## Dependence of the strain normal to the plane of Rb3Ge3I6Br2Cl (Cm) on the biaxial strain in the (001) plane

The aim is to find the biaxial strain in the (001) plane at which the strain normal to the plane of Rb3Ge3I6Br2Cl (Cm) reaches −0.7 %, within 0.2 %. Calculations with MACE-MPA-0+D3(BJ) in MACE are used to answer this. Calculations are available only at the settings -1.5, -0.75, +0.75 and +1.5 %.

At −1.5 %, the first calculation yields 1.6 %. At this stage the value was too high. It is known that a crystal that is stretched in a plane usually gets thinner across it. The search therefore turned to −0.75 %, and the result was 0.8 %. A linear estimate from the last two results places the target near +0.66 %. The closest setting that can be used is +0.75 %, and it yields −0.7 %. This meets the target of −0.7 % within the tolerance, and the search concludes after three runs.